For Co2Ir (I4/mmm), the pressure required to bring the density to 14.930 g/cm³, within 0.030 g/cm³, was established by a series of PBEsol calculations with VASP. No runs are possible at settings other than 0, 2.5, 5 and 10 GPa.

The search was started at 2.5 GPa, where 14.812 g/cm³ was found.

The value obtained so far was too low. Since pressure raises the density, the search moved to 5 GPa, which gave 14.942 g/cm³.

With this value, the target is reproduced within the tolerance, and the search was terminated.

Interpolation between the runs places a value of exactly 14.930 g/cm³ at about 4.77 GPa.